The aim is to find which of 11 crystals of four elements has a band gap of 1.123 eV, to within 0.200 eV. The band gap is calculated for one candidate at a time with HSE06 in VASP. The crystal structures were relaxed beforehand with PBEsol. The mean atomic mass of each candidate is already known and is listed below.

```
candidate	structure	mean atomic mass (u)
Cd2GeSnP4	P1	68
SiGeSn2O8	I-4	39
Si2GeSnO8	Cmm2	31
AlIn3Cu4O8	P2/m	47
Al2BSb2As	I-4m2	64
AlSbAsP	P3m1	64
Na3In2CoO6	C2/m	38
MgZnHg2Se4	Pmm2	101
Ga6SbAs3P2	Cm	69
Cd6Te2SeS3	P3m1	92
InAgW2O8	P2	60
```

The choice is guided by earlier results for crystals of four elements: in these, the band gap is mostly smaller where the mean atomic mass is higher.

AlIn3Cu4O8 is tried first and gives 1.921 eV.

This is too high, so a crystal with a higher mean atomic mass is tried next: InAgW2O8, whose mean atomic mass is 60 u. It gives 2.537 eV.

The result for InAgW2O8 moved away from the target, against the rule of thumb, so the mean atomic mass is not all that counts. As the result is too high, the search moves to a higher mean atomic mass, choosing Cd6Te2SeS3 (92 u). This gives 0.860 eV.

Since this lies below the target, the next candidate is Ga6SbAs3P2, with a lower mean atomic mass of 69 u. It gives 1.165 eV.

With this result the crystal sought has been found, and the search ends.